## Which of the crystals of space group Cmmm has the wanted Drude plasma energy

I looked for a crystal among 11 crystals of space group Cmmm whose Drude plasma energy is 9.66 eV, allowing 0.20 eV either way, using PBEsol in the unnamed code on one candidate at a time. For reference, here is the Fermi velocity of every candidate from earlier calculations.

```
candidate,mean Fermi velocity (×10⁵ m/s)
Nb3Au,4.66
CuAu3,10.73
Nb2CuRu,4.54
Al3Ag,10.57
NbRu,4.10
TiMo3,4.55
Al3Cu,10.29
AgW3,5.36
NbMo3,7.16
Hf2NbN,3.56
TiW,4.19
```

The choice is guided by earlier results for crystals of space group Cmmm, where a higher Fermi velocity has mostly come with a higher Drude plasma energy. For TiMo3, the first candidate, I get 6.66 eV. The result is too low. Next is Al3Cu, whose Fermi velocity is higher at 10.29 ×10⁵ m/s, and it gives 9.66 eV. This crystal meets the target within the tolerance, and I stopped after two runs.